**Pressure needed for a given Fermi velocity in W (bcc)**

This search varies the pressure for W (bcc). The target is a Fermi velocity of 8.356 ×10⁵ m/s, give or take 0.020 ×10⁵ m/s. The calculations use PBEsol in GPAW 26.7.0. Runs are possible only at 0, 5, 10 and 15 GPa.

First run: at 15 GPa, the value is 8.581 ×10⁵ m/s. The first run at an extreme setting gave a value that was too high. This leaves settings on one side only. We therefore try 5 GPa. The result is 8.355 ×10⁵ m/s. The tolerance is met, so the search ends. It took two runs in total.